Dependence of the change in volume per atom of TiPt3Si4 (Pm) on pressure

This experiment determines, with PET-OMAD-S in UPET 0.3.1, the pressure at which TiPt3Si4 (Pm) has a change in volume per atom within 0.1 % of -2.4 %. Only the settings 1.5, 3, 4.5 and 6 GPa are available for the calculations.

The first run is made at 6 GPa and gives -3.2 %. Since the result at the extreme setting was already too low, the search continues on the one remaining side with 3 GPa, which gives -1.7 %. A straight line through the last two runs reaches the target at about 4.4 GPa. The nearest available setting is 4.5 GPa, which gives -2.5 %. The result agrees with the target of -2.4 % to within the tolerance, so the search is complete after three runs.